We want to find, among 10 crystals of space group Pmm2 that contain iridium, one whose Fermi velocity is 1.6 ×10⁵ m/s to within 0.1 ×10⁵ m/s. Each candidate is calculated in turn with LDA in FLEUR MaX-R8.1. Before these calculations, all structures were relaxed with PBEsol. Below we list the mean atomic mass of all candidates, which is already known.

| candidate | mean atomic mass (u) |
|---|---|
| PtIrWMo | 166.8 |
| AgIrWMo | 145.0 |
| IrRu3 | 123.9 |
| CuIrWMo | 133.9 |
| PtIrW2 | 188.7 |
| Co3Ir | 92.3 |
| AgIrW2 | 166.9 |
| Ni3Ir | 92.1 |
| CuIrW2 | 155.9 |
| IrMo3 | 120.0 |

Since earlier results for crystals of space group Pmm2 that contain iridium show that a higher mean atomic mass mostly goes with a higher Fermi velocity, this trend serves as a guide in the search.

1. Starting with PtIrW2, we obtain 5.5 ×10⁵ m/s.
2. Being above the target, this points to a lower mean atomic mass, so we try Co3Ir at 92.3 u. It yields 2.5 ×10⁵ m/s.
3. Since the result is too high, we move to Ni3Ir, whose mean atomic mass of 92.1 u is lower. Its result is 1.6 ×10⁵ m/s.

That settles the search: this crystal is the one that was looked for.